This memo describes a search among 11 sheets that contain molybdenum for one with an in-plane Young's modulus of 95 N/m, within 2 N/m. Candidates are calculated one by one with r2SCAN in GPAW 26.7.0.

The candidates and their mean nearest-neighbour distance, as obtained in earlier calculations, are listed in the table below.

```
candidate  mean nearest-neighbour distance (Å)
MoTeS                                    2.524
MoTe2                                    2.721
TaMoTe4                                  2.747
MoSe2                                    2.531
MoSeS                                    2.451
WMoTe4                                   2.722
MoS2                                     2.406
WMoSe4                                   2.530
MoTeSe                                   2.593
WMoS4                                    2.404
Mo2SeS3                                  2.424
```

Previous results for sheets that contain molybdenum suggest that a larger mean nearest-neighbour distance is mostly accompanied by a lower in-plane Young's modulus. The next candidate is chosen on this basis. The initial candidate is Mo2SeS3, which gives 125 N/m. To lower the result, the next crystal has a larger mean nearest-neighbour distance: MoSe2, at 2.531 Å. Its calculation gives 110 N/m. With the result too high, a candidate with a larger mean nearest-neighbour distance is selected, namely MoTeSe at 2.593 Å. It yields 95 N/m. The search is therefore complete, with this crystal as the result after three runs.